## Finding a crystal with a given density among crystals that contain zinc

We want to find, among 11 crystals that contain zinc, one with a density of 3.422 g/cm³, give or take 0.100 g/cm³. Candidates are calculated one after another with PBE in VASP. The following table lists the candidates together with their mean atomic mass, known beforehand.

| candidate | structure | mean atomic mass (u) |
|---|---|---|
| Zn2BeSe3 | P31m | 62.8 |
| MgZn3Se3S | P2_1 | 61.2 |
| MgZn2TeSe2 | P-3m1 | 73.4 |
| Zn3As | P4/mmm | 67.8 |
| ZnGe2N2 | P6mm | 47.7 |
| Zn2Be3Se5 | I-4m2 | 55.3 |
| ZnAlC2N2 | P6/mmm | 24.1 |
| Zn3F | Cu3Au type | 53.8 |
| Y5ZnTl2Sn | P4/mmm | 115.3 |
| Zn2Pb | P-3m1 | 112.7 |
| Zn3S | Cu3Au type | 57.0 |

The choice is guided by earlier results for crystals that contain zinc, in which candidates with a higher mean atomic mass mostly have a higher density. We start with Zn3S, which gives 5.714 g/cm³. The result is too high. Choosing a lower mean atomic mass, we take ZnAlC2N2, whose mean atomic mass is 24.1 u, and get 2.930 g/cm³. The value falls short of the target, which points to a higher mean atomic mass. The next candidate is ZnGe2N2, with 47.7 u, giving 4.798 g/cm³. Across three runs, nothing turned up. The results and the search rule together point to a mean atomic mass somewhere between 24.1 u and 47.7 u, and no remaining candidate has a value there. Of those calculated, ZnAlC2N2 came closest, with 2.930 g/cm³.